## The biaxial strain in the (100) plane needed for a chosen strain normal to the plane in Ir3WO8 (C2/m)

For Ir3WO8 (C2/m), which biaxial strain in the (100) plane brings the strain normal to the plane to -2.61 %, within 0.20 %? We calculate it with PBEsol, using Quantum ESPRESSO. The settings we can actually compute are -1.5, -0.75, +0.75 and +1.5 %, and no others.

We start at -0.75 % and get 1.19 %.

So far the result is too high. The physics helps here: a crystal that is stretched in a plane usually gets thinner across it. Following that, we run +1.5 % and obtain -2.55 %.

That is inside the tolerance. No further runs are needed.